At which share of Au replaced by Pd does the Debye temperature of Au (fcc) reach 215 K, within 6 K? Calculations with EAM in LAMMPS answer this. Only the settings 0, 12.5, 62.5, 75 and 100 % are available for runs.

The first run, at 100 %, gives 278 K.

The first run used a setting at one end of the available range, and its result was too high. Only settings on one side of it remain, so the next run uses 62.5 %, which gives 218 K. This is close enough to the target to fall within the tolerance, and the search finishes with two runs.